The question here is which of 9 crystals of the Cu3Au type that contain iridium has a shear modulus of 106.72 GPa, within 2.00 GPa. The shear modulus is calculated one candidate at a time with PBE in VASP 6.6.1. Earlier calculations give the formation energy for every candidate, as shown in the following table.

```
candidate	formation energy (eV/atom)
NbIr3	-0.6256
Ni3Ir	0.0412
NiIr3	0.0914
Pd3Ir	0.1376
ZrIr3	-0.7448
Ir3Si	-0.1431
HfIr3	-0.8022
PdIr3	0.1800
FeIr3	-0.0240
```

Earlier results for crystals of the Cu3Au type that contain iridium show that those with a higher formation energy mostly have a lower value of the shear modulus. This was used to guide the choice of candidates. The search starts with Pd3Ir, which gives 84.40 GPa. The result lies below the target, so Ir3Si is tried next, as its formation energy is lower (−0.1431 eV/atom). It gives 134.43 GPa. A linear estimate points to a formation energy of about 0.0124 eV/atom. Among the remaining crystals, Ni3Ir is closest (0.0412 eV/atom). For it, 106.66 GPa is found. This is within the tolerance of the target, so this crystal is the one that was looked for.